# Adjusting share of Cd replaced by Zn to reach a set volume per atom for Cd2HgO3 (R-3m)

Question: at which share of Cd replaced by Zn does the volume per atom of Cd2HgO3 (R-3m) reach 15.10 Å³, within 0.20 Å³? Answered by calculations with HSE06 in the unnamed plane-wave code. The calculations can be done at 0, 25, 50, 75 and 100 % and at no other settings.

Run 1, at 50 %, gives 13.39 Å³.

The value is below the target, and the direction is not yet known. Second run at 100 % gives 12.14 Å³.

Direction reversed: run at 25 %, giving 14.41 Å³.

The last two runs, joined by a straight line, put the target near 2 %. At 0 %, the nearest setting, the result is 15.19 Å³.

The target was 15.10 Å³, and this result is within tolerance. Done.